We look for a Young's modulus of 41.2 GPa, within 8.0 GPa, among 14 crystals that contain barium. Each candidate is calculated in turn with PBE in SIESTA. The table below collects the volume per atom for every candidate, as found in earlier calculations.

| candidate | structure | volume per atom (Å³) |
|---|---|---|
| Ba4SeS3 | Pm-3m | 34.539 |
| BaSe | rock salt | 37.292 |
| Ba2MgWO6 | Fm-3m | 13.756 |
| BaSrMgWO6 | F-43m | 13.277 |
| BaSr3 | Fm-3m | 52.929 |
| Ba4Sr | I4/m | 55.496 |
| Ba2TaSnO6 | Fm-3m | 15.570 |
| BaTaO3 | cubic perovskite | 14.013 |
| Ba2YNbO6 | Fm-3m | 15.457 |
| BaSnS2 | R-3m | 29.650 |
| Ba2TaAlO6 | Fm-3m | 13.004 |
| Ba2LuNbO6 | Fm-3m | 15.101 |
| Ba2SeS | P4/mmm | 35.485 |
| BaTe | rock salt | 44.035 |

For crystals that contain barium, earlier results suggest that volume per atom and Young's modulus move in opposite directions: a larger volume per atom usually means a lower Young's modulus. This is how the candidates are chosen.

The search begins with Ba2LuNbO6, whose Young's modulus is 213.7 GPa. Above the target. Next is BaTe, with a volume per atom of 44.035 Å³, which is larger. The calculation gives 44.6 GPa. BaTe comes out at 44.6 GPa, close enough to 41.2 GPa. In total two runs were needed.